Finding the share of Pt replaced by Ni at which TiPtGe (half-Heusler) reaches a set longitudinal speed of sound

Which share of Pt replaced by Ni brings the longitudinal speed of sound of TiPtGe (half-Heusler) to 6.48 km/s, within 0.07 km/s? Calculations with PBEsol, done in the unnamed code, settle this. The available settings are 0, 25, 50, 75 and 100 %. No other setting can be run.

The first run, at 50 %, gives 5.54 km/s. The value is too low. One run does not show the direction. A second run at 0 % gives 5.01 km/s.

The step made things worse. At 100 %, on the other side, the run gives 6.44 km/s. The target 6.48 km/s is met within the tolerance. The search ends here.